Among 10 crystals of space group R-3m, we look for one with a density of 8.609 g/cm³ within 0.400 g/cm³. The density is calculated for one candidate at a time with PBEsol in GPAW 26.7.0.

The mean atomic mass of each candidate is already known and is listed below.

```
candidate	mean atomic mass (u)
In2Co3S2	67.22
Zr2SiC	55.64
Co3Ge2Te2	82.47
NbRu	96.99
ReW4	184.31
CoRuSi4	45.39
Si3C	24.07
InCo3BiS2	80.67
RuW	142.45
TiNbSi2	49.24
```

Among crystals of space group R-3m, a higher mean atomic mass mostly goes with a higher density. This is known from earlier results. We use it to choose the next candidate. For CoRuSi4, the first candidate, the density is 5.503 g/cm³. Since the value is too low, In2Co3S2 is taken next for its higher mean atomic mass of 67.22 u. The result is 7.370 g/cm³. Drawing a straight line through the last two results gives a mean atomic mass near 81.71 u. Co3Ge2Te2, with a mean atomic mass of 82.47 u, is the nearest candidate left and yields 8.467 g/cm³. This crystal meets the target within the tolerance. The search is complete.